MACE-MPA-0 calculations in MACE, one candidate at a time, seek a substitution energy of 0.7 eV (within 0.1 eV) among 14 zinc-doped crystals. Earlier calculations provide the change in volume per atom of every candidate, listed below.

```
candidate    crystal structure                                                               defect  change in volume (%)
Al3CoNi2                 P-3m1                                           Zn-doped, cell of 36 atoms                   1.2
AlGa3In4N8                P3m1                                           Zn-doped, cell of 48 atoms                  -1.1
ScAl                      R-3m  Zn-doped, +4.5% biaxial strain in the (111) plane, cell of 32 atoms                  -0.1
AuSn                 NiAs type                                           Zn-doped, cell of 32 atoms                  -1.1
GaPt6Bi                 P4/mmm                                           Zn-doped, cell of 32 atoms                  -0.2
AlBSb2                     R3m                                           Zn-doped, cell of 28 atoms                   3.6
MgAl2O4                   Imma                                           Zn-doped, cell of 28 atoms                   2.1
Ni4Pd3SiGe4               I4mm                                           Zn-doped, cell of 24 atoms                   0.8
Ca3Ag3SbAs2              P-62m                                           Zn-doped, cell of 54 atoms                  -0.2
InAgS2                   I-42d                                           Zn-doped, cell of 32 atoms                  -1.1
CoSi                 CsCl type                                           Zn-doped, cell of 32 atoms                   1.9
Co3PtSi4                    R3                                           Zn-doped, cell of 32 atoms                   1.7
CaAl2              cubic Laves                                           Zn-doped, cell of 24 atoms                  -0.4
AgBC4N4                  P-43m                                           Zn-doped, cell of 40 atoms                   4.3
```

The choice is guided by earlier results for zinc-doped crystals: where the change in volume per atom is larger, the substitution energy is mostly higher as well. The search starts with Zn-doped AlGa3In4N8, whose substitution energy comes out as 0.2 eV. The result is too low, so Zn-doped CaAl2 follows, with a larger change in volume per atom of -0.4 %. It yields 0.0 eV. Zn-doped CaAl2 moved the result away from the target, so the change in volume per atom is not the only factor. The search continues. Since the value is too low, the search moves to a larger change in volume per atom: Zn-doped ScAl (-0.1 %), giving 0.1 eV. Too low, hence a larger change in volume per atom. Zn-doped Ni4Pd3SiGe4, at 0.8 %, gives 0.7 eV. The result is within the tolerance, and this crystal is the one sought.